## Setting the mean nearest-neighbour distance of GaAuGeSe4 (I-4) by variation of shear strain between [001] and [100]

Task: find the shear strain between [001] and [100] at which GaAuGeSe4 (I-4) has a mean nearest-neighbour distance of 2.4662 Å (tolerance 0.0005 Å). Calculations are run with PBE in CP2K 2026.2. Only the settings 0, +2.25, +4.5 and +6.75 % are available for calculation.

At 0 %, 2.4697 Å is obtained.
+4.5 % was chosen next, because the first run, made at one end of the range, had given a value that was too high and left settings on only one side. It gave 2.4633 Å.
The last two runs, joined by a straight line, put the target near +2.5 %. At +2.25 %, the nearest available setting, 2.4665 Å is obtained.
This falls within the tolerance, so no further settings were tried.